CdCu2SnO4 (C2/m): choice of biaxial strain in the (100) plane for a target density

SevenNet-0+D3(BJ) calculations in SevenNet are used to find the biaxial strain in the (100) plane that gives CdCu2SnO4 (C2/m) a density of 6.52 g/cm³. A result within 0.02 g/cm³ counts as a match. Only -3.6, -2.4, -1.2 and 0 % can be used as settings.

Starting at 0 % gives a value of 6.20 g/cm³.

The value so far is too low. It is known that stretching a crystal usually lowers its density. The next setting is therefore −1.2 %. It gives 6.30 g/cm³.

The last two points, joined by a straight line, meet the target at about −3.8 %. The closest setting on offer is −3.6 %. There the value is 6.51 g/cm³.

The result meets the target within the tolerance. No further runs are needed.